The task is to find the strain along [111] under uniaxial stress that gives MnAu2Sn (Heusler) a density of 13.044 g/cm³ within 0.005 g/cm³. Each run is an MS2 calculation in GPAW. The set of possible settings is fixed: -1.5, -0.75, 0, +0.75 and +1.5 %.

The first run, at 0 %, gives 13.067 g/cm³.

So far the value is too high. The next setting follows from the fact that stretching a crystal usually lowers its density, which points to +1.5 %. Its result is 13.016 g/cm³.

From the last two runs, a linear estimate lands at about +0.68 %. At +0.75 %, the closest setting available, the result is 13.041 g/cm³.

With this result inside the tolerance, the search is complete after three runs.